# Search among crystals of space group Fd-3m for a set transverse speed of sound

Using UPET 0.3.1 with PET-OMat-S, candidates among 11 crystals of space group Fd-3m are calculated one by one until one has a transverse speed of sound of 2.460 km/s, within 0.100 km/s.

From previous calculations, the volume per atom of each candidate is listed below.

| candidate | volume per atom (Å³) |
|---|---|
| Si3N4 | 8.4 |
| Sn3N4 | 13.6 |
| Rh | 15.0 |
| CsAlO2 | 17.3 |
| La2V2O7 | 12.9 |
| Al2Si2O7 | 8.5 |
| Hg2Re2O7 | 13.1 |
| KOs2S6 | 24.7 |
| Mg2Re2O7 | 11.8 |
| NbVC2 | 10.2 |
| Ge3N4 | 10.2 |

Guide for the choice: in earlier results for crystals of space group Fd-3m, a larger volume per atom mostly comes with a lower transverse speed of sound.

1. Run 1 is Si3N4. Result: 7.942 km/s.
2. Since the value is too high, a crystal with a larger volume per atom is chosen next. This is KOs2S6, with 24.7 Å³, and it gives 2.433 km/s.

It meets the target of 2.460 km/s. This is the crystal sought.